**Determination of the pressure at which TaSi2Ge2C (P3m1) attains a specified lattice parameter a**

Calculations with SevenNet-0, carried out in SevenNet 0.13.0, were used to determine the pressure at which the lattice parameter a of TaSi2Ge2C (P3m1) equals 2.922 Å within 0.006 Å. The search is restricted to the computed settings, namely 0, 3, 6 and 12 GPa.

The search begins at 0 GPa, where the result is 3.042 Å. As pressure usually shortens the lattice parameters, and the value obtained so far was too high, the search continued with 6 GPa. The result was 2.969 Å.

A straight line through the last two runs reaches the target at about 9.9 GPa. The nearest available setting is 12 GPa, which gives 2.918 Å. With this result the target of 2.922 Å is met within the tolerance, and the search ends.